### Adjustment of biaxial strain in the (001) plane to meet a density specification for BiSb6AsSe12 (Pm)

This memo reports a search for the biaxial strain in the (001) plane at which BiSb6AsSe12 (Pm) has a density of 6.21 g/cm³, to within 0.01 g/cm³. All runs use PBE+D3(BJ) in VASP. Only the following settings can be checked: -1, -0.5, 0, +0.5 and +1 %.

Starting at 0 % yields 6.26 g/cm³. Current result: too high. It is known that stretching a crystal usually lowers its density. That points to +0.5 %, which gives 6.23 g/cm³. A straight line through the last two runs reaches the target at about +0.83 %. The nearest available setting is +1 %, which gives 6.20 g/cm³. Since this is within tolerance, the search ends after three runs.

The table below gives every run from this memo, in order of execution.

| strain (%) | density (g/cm³) |
|---|---|
| 0 | 6.26 |
| 0.5 | 6.23 |
| 1 | 6.20 |